To find the share of Sn replaced by Ge that brings the density of SiSn (zinc blende) to 3.926 g/cm³, within a tolerance of 0.030 g/cm³, a sequence of r2SCAN calculations was run with VASP. Because runs can be performed only at 0, 25, 50, 75 and 100 %, the discussion that follows is confined to these settings.

The first run, at 0 %, gives 4.481 g/cm³. A value that is too high at the very end of the range leaves only the settings on one side to be tried, and the search accordingly moved to 50 %, where the result was 4.252 g/cm³. Moving in the right direction without yet reaching the target, the search proceeds to 75 %, where the result is 4.101 g/cm³. Since the change so far is in the right sense but too small, the calculation is repeated further along at 100 % and yields 3.927 g/cm³. This lies within the tolerance, and the search ended there.